Which of 14 crystals of space group Im-3m has an elastic constant C44 of 33.3 GPa, within 5.0 GPa? The elastic constant C44 is determined for one candidate at a time with UPET 0.3.1 using PET-OMat-S.

Earlier calculations provide the mean nearest-neighbour distance for every candidate, as summarised below.

```
candidate  mean nearest-neighbour distance (Å)
Y3ScRh4                                  2.932
CoRu7                                    2.626
Ag5W3                                    2.803
Na5Li3                                   3.409
Fe4Co3Pt                                 2.519
Fe4Co3Ni                                 2.461
In7Mo                                    3.155
Fe4Co3Pd                                 2.514
TiAl3Co4                                 2.498
Zn4CuRe3                                 2.630
Al3InNi4                                 2.564
TaAg4W3                                  2.799
FeAu7                                    2.833
Y3ScAu4                                  3.081
```

Since earlier results for crystals of space group Im-3m show that those with a larger mean nearest-neighbour distance mostly have a lower elastic constant C44, the mean nearest-neighbour distance of each candidate offered a guide to where its elastic constant C44 would lie.

1. The first calculation, for FeAu7, returns 48.8 GPa.
2. As the result exceeds the target, the search turns to a crystal with a larger mean nearest-neighbour distance, namely Y3ScRh4 (2.932 Å), and obtains 39.2 GPa.
3. Joining the last two results by a straight line suggests a mean nearest-neighbour distance near 2.993 Å. The nearest remaining candidate is Y3ScAu4, with 3.081 Å, for which the result is 32.5 GPa.

The crystal thus satisfies the requirement, and the search concluded after three runs.